# Screening crystals that contain hydrogen by density

Goal: find, among 10 crystals that contain hydrogen, a crystal whose density is within 0.2 g/cm³ of 2.6 g/cm³. The density of each candidate is calculated separately with PBE in SIESTA 5.4.2. Known values of mean atomic mass for all candidates:

```
candidate         mean atomic mass (u)
NaCuH2S2 (Pccm)                     25
CaLiSiHO4 (P2_1)                    18
Li2PdH4 (I4/mmm)                    18
MgFePbH6 (F-43m)                    33
NiH (rock salt)                     30
HfWH2O6 (R-3)                       46
Tl2HCl (P4/mbm)                    111
NaLiH2 (P4/mmm)                      8
Ca3H2I4 (I4/mmm)                    70
NaAgPdH4 (I-4m2)                    34
```

Among crystals that contain hydrogen, a higher mean atomic mass has mostly gone with a higher density in earlier results, and the search uses this as a guide. Candidate 1, NaAgPdH4, yields 4.9 g/cm³. Too high. Next is NaLiH2, whose mean atomic mass is lower at 8 u. Result: 1.2 g/cm³. Below target, so the search moves to NiH, with a higher mean atomic mass (30 u), and obtains 7.8 g/cm³. Since the value is above the target, the next candidate has a lower mean atomic mass: CaLiSiHO4 at 18 u, giving 2.6 g/cm³. This value matches the target of 2.6 g/cm³ within the tolerance, so the search ends with this crystal.